A target effective electron mass among crystals that contain barium

We search 14 crystals that contain barium for an effective electron mass of 0.41 mₑ. The tolerance is 0.02 mₑ. Candidates are calculated one at a time with PBEsol in VASP 6.6.1. The band gap of every candidate is known from earlier calculations. Here they are.

| candidate | structure | band gap (eV) |
|---|---|---|
| BaCaZr2O6 | Fm-3m | 3.19 |
| BaSrHf2O6 | P4/mmm | 3.58 |
| Ba3Sr2CdO6 | Pmmm | 0.85 |
| BaTiSO2 | P4/mmm | 0.49 |
| BaSrLi2Br6 | P4/mmm | 3.17 |
| Ba2IN | R-3m | 0.99 |
| BaCaZr2O6 | Pm | 3.07 |
| Ba4Cu2P3Cl3 | C2/m | 0.30 |
| Ba2TeS | P4/mmm | 1.58 |
| BaGaBH2O3 | P6_3/m | 3.42 |
| Ba2AlSbO6 | P4/mmm | 0.38 |
| BaPdTe | I4_1md | 0.34 |
| BaZrHfSnO6 | Fmm2 | 2.97 |
| CsRbBa2I6 | Pmn2_1 | 3.58 |

Earlier results on crystals that contain barium help here. Where the band gap is larger, the effective electron mass is mostly larger. The next candidate is chosen on this basis.

Starting with BaTiSO2, we obtain 0.33 mₑ. The result is too low. Ba2IN has a larger band gap, namely 0.99 eV. It comes out at 0.51 mₑ. The linear estimate from the last two results is a band gap of about 0.71 eV. Among the remaining candidates, Ba3Sr2CdO6 is nearest, with 0.85 eV. The result is 0.40 mₑ. This is the crystal we wanted. No further candidates are needed.